The search looks among 11 crystals that contain silicon for one with a bulk modulus of 62 GPa, within 7 GPa. Each candidate is calculated in turn with LAK in VASP. Earlier calculations give the mean nearest-neighbour distance of each candidate. The table below lists them.

```
candidate     structure  mean nearest-neighbour distance (Å)
SiC         zinc blende                               1.8908
HfPtSi     half-Heusler                               2.6407
FeSi          CsCl type                               2.3768
Si3Ge             P-4m2                               2.3869
HfSiC2            P-4m2                               2.0068
TiSiO4            F-43m                               1.6491
HfSi2GeO8          Immm                               1.8292
SiSn        zinc blende                               2.6415
SiGe               R-3m                               2.4175
Si3Sn             P-4m2                               2.4587
FeSi              P2_13                               2.2729
```

Earlier results for crystals that contain silicon suggest a rule. A larger mean nearest-neighbour distance mostly comes with a lower bulk modulus. Candidates were chosen with this in mind. SiC is calculated first. Its bulk modulus comes out as 220 GPa. This is too high. A crystal with a larger mean nearest-neighbour distance is next. This is HfPtSi, with a mean nearest-neighbour distance of 2.6407 Å. It gives 168 GPa. The result is above the target. So the next candidate has a larger mean nearest-neighbour distance: SiSn, at 2.6415 Å. It gives 61 GPa. The crystal meets the condition. The search took three runs.